Finding a crystal with a set longitudinal speed of sound among crystals that contain nickel

I have 13 crystals that contain nickel to choose from, and I want one with a longitudinal speed of sound of 4.220 km/s within 0.100 km/s. I compute the longitudinal speed of sound for one candidate at a time, with r2SCAN in VASP.

The mean atomic mass of each candidate is already known and is listed below.

\begin{tabular}{lrr}
\hline
candidate & structure & mean atomic mass (u) \\
\hline
NiSi & P4/mmm & 43.4 \\
NiCu3 & Cu3Au type & 62.3 \\
FeNi3 & Cu3Au type & 58.0 \\
HfNiSn & half-Heusler & 118.6 \\
Al2InNi3 & P-3m1 & 57.5 \\
NiO & R-3m & 37.3 \\
AlNiCuIr & Pmmm & 85.4 \\
K2NiAs2 & Cmcm & 57.3 \\
NiHg3 & Cu3Au type & 165.1 \\
Ni3Si & Cu3Au type & 51.0 \\
NiIrSi4 & P4/mmm & 60.5 \\
NiF2 & rutile & 32.2 \\
NiAu2Sn & P4/mmm & 142.8 \\
\hline
\end{tabular}

To choose the next candidate, I relied on earlier results for crystals that contain nickel: in these, a higher mean atomic mass mostly comes with a lower longitudinal speed of sound.

First I calculated NiO, and the longitudinal speed of sound is 7.173 km/s. Above target, so the next candidate is HfNiSn, with a higher mean atomic mass of 118.6 u. It gives 4.906 km/s. From a linear estimate over the last two runs, the mean atomic mass should be about 143.2 u. The closest remaining candidate is NiAu2Sn at 142.8 u, which gives 3.451 km/s. The search ends here without a match. Going by my results and the rule that guided the search, the wanted crystal should have a mean atomic mass from 118.6 u to 142.8 u. None of the untried candidates lies in that interval. The nearest I came was 4.906 km/s, for HfNiSn.